Crystals of three elements screened for a given effective electron mass

Calculations with LDA in FLEUR MaX-R8.1 were run one candidate at a time to find which of 11 crystals of three elements had an effective electron mass of 0.34 mₑ, within 0.03 mₑ. Structural relaxation had been carried out earlier with PBEsol, and the relaxed structures were used as given. The minimum direct gap of each candidate was already known from earlier calculations and is listed below.

| candidate | structure | minimum direct gap (eV) |
|---|---|---|
| ZrCoBi | half-Heusler | 1.730 |
| NaMgAs | P4/nmm | 0.899 |
| Mg3SbH3 | Pm-3m | 1.433 |
| MgZnSe2 | P3m1 | 1.457 |
| KLiTe | P4/nmm | 2.347 |
| Y2In3N5 | R-3m | 1.351 |
| Sc2ZnO4 | spinel | 2.939 |
| YAlO3 | Imma | 4.314 |
| YScO3 | P3m1 | 3.979 |
| TlPbBr3 | cubic perovskite | 1.339 |
| HfSiC2 | P6_3mc | 1.008 |

We used a trend seen in earlier results for crystals of three elements: a larger minimum direct gap mostly went with a larger effective electron mass. First, YScO3 was calculated, giving an effective electron mass of 0.96 mₑ. With the result too high, we chose KLiTe, whose minimum direct gap of 2.347 eV was smaller. Its calculation gave 0.23 mₑ. From the last two results, a linear estimate pointed to a minimum direct gap of about 2.593 eV. Among the remaining candidates, Sc2ZnO4 was closest, with 2.939 eV, and its result was 0.43 mₑ. The search ended without a match. From the results so far and the rule that guided the search, the wanted crystal was expected to have a minimum direct gap between 2.347 eV and 2.939 eV, but none of the untried candidates fell in that range. The closest result was that of Sc2ZnO4, at 0.43 mₑ.